### Finding the biaxial strain in the (110) plane that gives HgSnPb2Te4 (P4/mmm) a chosen mean nearest-neighbour distance

Using PBEsol in the unnamed plane-wave code, we look for the biaxial strain in the (110) plane that brings the mean nearest-neighbour distance of HgSnPb2Te4 (P4/mmm) to 3.114 Å, within 0.002 Å. We restrict the search to 0, +1.5, +3 and +4.5 %, since these are the only settings at which a run is possible.

We start with 0 % and obtain 3.139 Å. Our first choice is the setting at one end of the range, and the result is too high. Only one side is left to search. We continue with +1.5 %, which gives 3.128 Å. The last two runs, joined by a straight line, put the target at about +3.4 %. We take +3 % as the nearest setting and find 3.114 Å. We stop here: +3 % gives 3.114 Å, close enough to 3.114 Å, and the search takes three runs.